## Setting the minimum direct gap of GaN (zinc blende) by adjusting the strain along [001] under uniaxial stress

The question here is at which strain along [001] under uniaxial stress the minimum direct gap of GaN (zinc blende) reaches 1.51 eV, to within 0.01 eV. We answer it with PBE calculations in VASP 6.6.1. Any answer must be taken from the settings that can actually be run, which are 0, +0.75, +1.5 and +2.25 %.

At 0 %, the first value obtained is 1.54 eV.

With the first run at the end of the available range and its result too high, the search can only move one way. Next is +0.75 %, which gives 1.51 eV.

That is within the tolerance, and the search is complete.